### Sr2ZrSnO6 (Amm2): finding the pressure that gives a chosen lattice parameter a

The task is to find the pressure that gives Sr2ZrSnO6 (Amm2) a lattice parameter a of 8.202 Å, to within 0.007 Å. The lattice parameter a is calculated with SevenNet-l3i5 in SevenNet. Runs are possible at 0, 2, 4 and 8 GPa and at no other setting.

The first run, at 8 GPa, gives 8.141 Å.

At this stage the value is too low. Because pressure usually shortens the lattice parameters, the search moves to 2 GPa. The result is 8.238 Å.

A linear estimate from the last two runs puts the target near 4.2 GPa. We run at 4 GPa, the closest available setting, and obtain 8.203 Å.

The tolerance is satisfied. The search therefore ends.